At which biaxial strain in the (0001) plane does the minimum direct gap of AlN (wurtzite) reach 3.86 eV, within 0.04 eV? Calculations with PBEsol in the unnamed plane-wave code answer this. We are restricted to runs at 0, +1.2, +2.4 and +3.6 %.

The first run, at 0 %, gives 4.09 eV. Next comes +2.4 %, which gives 3.61 eV. It is chosen because the first run, made at the extreme setting, gave a value that was too high, so only settings on the opposite side are left to try. A linear estimate based on the last two runs gives about +1.1 %. Running at the nearest setting, +1.2 %, yields 3.85 eV. Since this value lies within the tolerance, no further run is needed.